For GaSe (R3m), a lattice parameter b of 3.684 Å is targeted, with a tolerance of 0.008 Å. The share of Se replaced by S is varied, and each setting is calculated with HSE06+D3(BJ) in the unnamed code. Each calculation must use one of the settings 0, 25, 50, 75 and 100 %. Settings outside this list are not available.

The first run, at 50 %, gives 3.645 Å. The first value falls below the target. A second run at 75 % is needed to find the direction, and it gives 3.602 Å.

A linear estimate puts the target at roughly 27 %. The nearest setting, 25 %, gives 3.687 Å. The target was 3.684 Å, and this result lies within the tolerance. The search therefore ends.